Finding the shear strain between [110] and [001] at which LaAlO3 (cubic perovskite) reaches a target minimum direct gap

Goal: find the shear strain between [110] and [001] that gives LaAlO3 (cubic perovskite) a minimum direct gap of 3.42 eV, to within 0.01 eV. Method: PBEsol+SOC in VASP 6.6.1. The atomic positions and cells were first relaxed with PBE. Only 0, +0.75, +1.5 and +2.25 % can be used as settings.

Starting at 0 % gives 3.45 eV.

The first run used the setting at one end of the range, and its value came out too high. Only settings on one side remain, so +0.75 % is next. It gives 3.42 eV. This is within the tolerance. The search ends after two runs.